The task is to find the pressure at which HfSnPb2O6 (P4/mmm) has a volume per atom of 14.202 Å³, within 0.040 Å³. I use PBE calculations in GPAW for it. Keep in mind that the setup allows 0, 2.5, 5 and 10 GPa and nothing else.

The first run, at 2.5 GPa, gives 14.001 Å³. The value so far is too low. Since pressure lowers the volume per atom, I move to 0 GPa, which gives 14.217 Å³. This lies within the tolerance, so I stop the search.